We search 12 crystals that contain mercury for a longitudinal speed of sound of 3.8 km/s, within 0.1 km/s, calculating one candidate at a time with MACE-MPA-0+D3(BJ) in MACE. The table lists the volume per atom of every candidate, taken from earlier calculations.

```
candidate,volume per atom (Å³)
Mg5ZnHg2Te4S4 (P1),27.576
Ag2HgSiTe3Se (Cm),29.587
HgZnTe2 (P6_3mc),31.789
MgZnHgTe3 (Cm),32.281
Zn4CdHgS6 (Pm),21.380
Hg7Te5Se2 (Cm),33.729
Li2HgSiTe4 (I-42m),29.503
MgCd2HgTe4 (Cm),34.721
Mg2Zn3HgO6 (C2),12.845
Cd4HgSe5 (P6_3mc),29.115
Hg7Te5SeS (Cm),33.111
ZnHg2Te2S (P3m1),29.950
```

For crystals that contain mercury, earlier results link a larger volume per atom to a lower longitudinal speed of sound in most cases. We let this steer the search. For Cd4HgSe5, our first candidate, the longitudinal speed of sound is 3.1 km/s. That is too low, so we turn to a crystal with a smaller volume per atom: Zn4CdHgS6, with 21.380 Å³. It gives 4.5 km/s. We fit a straight line to the last two results and read off a volume per atom of about 25.247 Å³. Next is Mg5ZnHg2Te4S4, whose volume per atom of 27.576 Å³ is closest. It gives 3.4 km/s. The three runs do not produce a match. We expect the wanted crystal to have a volume per atom between 21.380 Å³ and 27.576 Å³, based on the results so far and the guiding rule, yet no untried candidate falls between these values. The closest result remains 3.4 km/s, for Mg5ZnHg2Te4S4.